### Identification of a crystal with a specified longitudinal speed of sound among crystals of space group P-43m

Which of 14 crystals of space group P-43m has a longitudinal speed of sound of 3.642 km/s, within 0.200 km/s? Candidates were calculated one at a time using PET-OMat-S in UPET. The candidates and their known mean atomic mass were as follows.

| candidate | mean atomic mass (u) |
|---|---|
| Sr4GeBr4 | 83 |
| Al3InP4 | 40 |
| ZnCd3Se4 | 90 |
| Sc3GaN4 | 33 |
| Ga3InSb4 | 101 |
| ZnHg3Se4 | 123 |
| Cd3HgSe4 | 107 |
| Cd4TeSe3 | 102 |
| Ti4CoIr3Sb4 | 110 |
| Hg4TeSe3 | 146 |
| Al3GaSb4 | 80 |
| Zn4TeSe3 | 78 |
| Mg4OsN4 | 38 |
| Si3P4 | 30 |

The candidates were ordered using a trend found in earlier results for crystals of space group P-43m: those with a higher mean atomic mass mostly had a lower longitudinal speed of sound. The first candidate was Cd4TeSe3, with a longitudinal speed of sound of 3.371 km/s. Since the value fell short of the target, Ga3InSb4 was chosen for its lower mean atomic mass of 101 u. The result was 3.764 km/s. The target of 3.642 km/s was met by Ga3InSb4, at 3.764 km/s, after two runs.